Among 12 crystals that contain carbon, the workflow seeks one with a minimum direct gap within 0.200 eV of 1.386 eV, calculating the minimum direct gap with PBE in GPAW 26.7.0 for one candidate at a time. All calculations use structures relaxed earlier with r2SCAN. The mean atomic mass of each candidate is already known:

| candidate | structure | mean atomic mass (u) |
|---|---|---|
| CaC2 | C2/c | 21.37 |
| CdSe3C | R-3c | 72.27 |
| Ti3SiC4 | P-43m | 27.47 |
| CO2 | C222_1 | 14.67 |
| HfSi4C5 | I-4 | 35.09 |
| ZnCdC2O6 | R-3 | 29.78 |
| Be2C | antifluorite | 10.01 |
| Si3CO8 | Fmm2 | 18.69 |
| CdCO3 | R-3c | 34.48 |
| CaZnC2O6 | R-3 | 22.55 |
| Y3CF5 | P-62m | 41.52 |
| CaCN2 | R-3m | 20.03 |

Among crystals that contain carbon, earlier results show that a higher mean atomic mass mostly goes with a smaller minimum direct gap. This guides the choice of candidates.

Starting with CaCN2, the result is 4.369 eV.

The result lies above the target, so the search moves to a higher mean atomic mass. HfSi4C5, at 35.09 u, gives 1.992 eV.

From a straight line through the last two runs, the target lies near a mean atomic mass of 38.93 u. Y3CF5 (41.52 u) is nearest among the rest and gives 1.339 eV.

This crystal is the match, found after three runs.